### Number of layers as a control on the minimum direct gap of WMoSe2S2 (Cm)

Using PBE+D3(BJ) in the unnamed code, we searched for the number of layers giving a minimum direct gap of 1.54 eV for WMoSe2S2 (Cm), to within 0.01 eV. The search was limited to the settings for which runs were possible, namely 1, 2, 3 and 5 layers.

We started at 5 layers, which gave 1.25 eV. With the first run at one end of the range and its value too low, the remaining settings all lay on one side. We ran 3 layers next and obtained 1.31 eV. The direction was right but the step too small, so we tried 2 layers. This gave 1.39 eV. Moving further in the same direction, we ran at 1 layer and obtained 1.54 eV. The value was within the tolerance, which ended the search.